Calculations with LDA in CP2K are used to determine the biaxial strain in the (0001) plane at which the minimum direct gap of Mg3CdTeS3 (P3m1) equals 0.78 eV, within 0.01 eV. All structures were relaxed with r2SCAN before these calculations. Runs can be performed at -1, 0, +1 and +2 %, and at no other setting.

A first calculation at 0 % gives 0.70 eV.

This is below the target, and a single run does not show which way to go, so a second run is made at +2 %. It gives 0.85 eV.

From a straight line through the two latest runs, the target lies at about +1.1 %. The nearest setting available is +1 %. It gives 0.78 eV.

This is within the tolerance, and the search was stopped after three runs.